The aim is to find the strain along [001] under uniaxial stress at which the transverse strain of TiNbSi4 (F222) reaches 0.4 %, within 0.1 %. Calculations with SevenNet-l3i5 in SevenNet 0.13.0 are used to answer this. Runs can be performed at -1.5, -0.75, +0.75 and +1.5 %, and at no settings in between.

A first calculation at -0.75 % returns 0.2 %. At this point the result is too low. It is known that a crystal that is stretched in one direction usually shrinks across it. This points the search toward -1.5 %, where the value is 0.5 %. This is within the tolerance of the target, so the search ends here. An interpolation between the calculated points places the exact value of 0.4 % at about -1.250 %.